Following the lattice parameter c of BN (P-6m2) as the share of B replaced by Al changes, up to the target value

The question here is at which share of B replaced by Al the lattice parameter c of BN (P-6m2) reaches 5.996 Å, within 0.030 Å, and we answer it with rVV10 calculations in the unnamed code. Keep in mind, though, that runs are possible at 0, 16.7, 66.7, 83.3 and 100 % and nowhere in between.

First we try 66.7 %. That gives 6.284 Å. Too high, but one run alone doesn't show the direction, so we try 0 % next and get 6.629 Å.

Since the value moved away from the target, we go to the other side, at 100 %, and the result is 6.002 Å. So we have hit the target of 5.996 Å within the tolerance, and it took three runs in total.